My goal was to find, among 10 crystals of space group P-6m2, one whose bulk modulus comes to 40 GPa within 3 GPa. I ran rev-vdW-DF2 calculations in VASP for one candidate at a time.

Earlier calculations give the mean nearest-neighbour distance for each candidate, as follows:

```
candidate   mean nearest-neighbour distance (Å)
BN                                       1.4495
BP                                       1.8532
WMo3Te6Se2                               2.6738
WMoO4                                    2.0437
WMoSe2S2                                 2.4779
BAs                                      1.9563
GePbC2                                   2.0385
ReWTe4                                   2.7208
WMoTe2Se2                                2.6427
WMo3S8                                   2.4110
```

The choice was guided by earlier results on crystals of space group P-6m2: those with a larger mean nearest-neighbour distance mostly have a lower bulk modulus. The first crystal I calculated was BAs, which gave 60 GPa. That was too high. I tried WMoO4 next, with a mean nearest-neighbour distance of 2.0437 Å, which is larger, and found 105 GPa. WMoO4 moved the result away from the target despite its mean nearest-neighbour distance, which shows that mean nearest-neighbour distance isn't the whole story. The search went on from there. Since the value is too high, the search moves to a larger mean nearest-neighbour distance. For ReWTe4, with 2.7208 Å, 33 GPa is obtained. Joining the last two results with a straight line, I expected the target at a mean nearest-neighbour distance of roughly 2.6550 Å. So I took WMoTe2Se2 (2.6427 Å) and got 46 GPa. Following a straight line through the last two results, the target lies at a mean nearest-neighbour distance of about 2.6787 Å. The nearest crystal left is WMo3Te6Se2 (2.6738 Å), and its result was 42 GPa. That makes this the crystal I was after, matching 40 GPa closely enough.